# Screening crystals of space group Cc by minimum direct gap

This search covers 10 crystals of space group Cc. The target is a minimum direct gap of 1.873 eV, within 0.100 eV. We run SCAN in VASP for one candidate at a time. We did not relax the structures with the same method. The relaxation was done before, with PBE. Each candidate has a known mean atomic mass. You find it in the following table.

```
candidate,mean atomic mass (u)
BaSbCl,98.18
Au2PbS3,116.22
GeO2,34.88
Au2SnS3,101.47
HfAu2S3,111.44
Si2GeN4,26.40
SnO2,50.24
Au2SiS3,86.37
AlAgSeS,61.47
Ga2S3,47.13
```

This rule holds for crystals of space group Cc in earlier results: if the mean atomic mass is higher, the minimum direct gap is mostly smaller. It guides the search. We start with BaSbCl. Its minimum direct gap comes out as 0.569 eV. The result is too low, so we go to a lower mean atomic mass. The next candidate is AlAgSeS (mean atomic mass 61.47 u). We get 1.911 eV. For AlAgSeS we get 1.911 eV. This is close enough to 1.873 eV, so we stop here.